# Looking through crystals of 5 elements for the band gap we are after

Take 11 crystals of 5 elements. We look for a band gap of 1.654 eV, with a tolerance of 0.100 eV. We calculate one crystal after another with HSE06@PBE in GPAW 26.7.0. The structures were relaxed beforehand. That was done with r2SCAN.

Each candidate comes with a known mean atomic mass. The table shows these values.

| candidate | mean atomic mass (u) |
|---|---|
| KSrGeO3F (P-6m2) | 38.0 |
| Mg5ZnTeSe3S2 (Pm) | 51.3 |
| Zn2CdHg2PbS6 (P1) | 87.0 |
| BaNaHfNbO6 (F-43m) | 52.8 |
| Cd3Pb9Te6Se4S2 (C2/m) | 139.5 |
| Si4GeSn2PbO16 (Cm) | 36.9 |
| Cs3RbLi2In2Cl12 (R3m) | 57.7 |
| Zn3CdTeSe2S (Cm) | 78.3 |
| Ba2SrSi6N2O12 (P3) | 32.6 |
| ZrGeSn2Se4S4 (C2) | 70.4 |
| K2NaTaNb2O9 (Pm) | 40.8 |

For crystals of 5 elements, a higher mean atomic mass mostly goes with a smaller band gap. That is what earlier results show. So it guides which candidate we pick. The search begins with KSrGeO3F. Its band gap is 4.471 eV. That is too high. So we want a crystal whose mean atomic mass is higher. We take Zn2CdHg2PbS6, with a mean atomic mass of 87.0 u. It gives 1.534 eV. Fit a line through the two latest results. It suggests a mean atomic mass of roughly 85.0 u. Among the rest, Zn3CdTeSe2S is closest with 78.3 u. That gives 1.681 eV. That is close enough to the target. This crystal is the one, and it took three runs to find.